### Which of the crystals of space group Pmm2 has the maximum zone-centre phonon frequency without LO shift I am after

Target: a maximum zone-centre phonon frequency without LO shift of 711.87 cm⁻¹, within 20.00 cm⁻¹, among 12 crystals of space group Pmm2. Calculations are PET-OMAD-S in UPET, one candidate per run. For each candidate I already have the mean atomic mass:

| candidate | mean atomic mass (u) |
|---|---|
| TiNbCu6 | 65 |
| Si11Ge | 32 |
| Ge2SnPb | 118 |
| InBSbP | 70 |
| MgHgTeSe | 108 |
| Si3SnPbC3 | 56 |
| AlGa3SbAs3 | 73 |
| YSc2InN4 | 44 |
| Cu6SnSb | 78 |
| YScAl2N4 | 30 |
| AlGa3Sb2N2 | 63 |
| TaMoSnC | 102 |

Previous results for crystals of space group Pmm2 link a higher mean atomic mass with a lower maximum zone-centre phonon frequency without LO shift in most cases, and I choose the next candidate with that in mind.

The first candidate is AlGa3SbAs3, and its maximum zone-centre phonon frequency without LO shift comes out as 353.39 cm⁻¹. Too low. I moved to YScAl2N4, whose mean atomic mass is lower (30 u), and got 704.89 cm⁻¹. Good enough: this crystal meets the target, and it took two runs.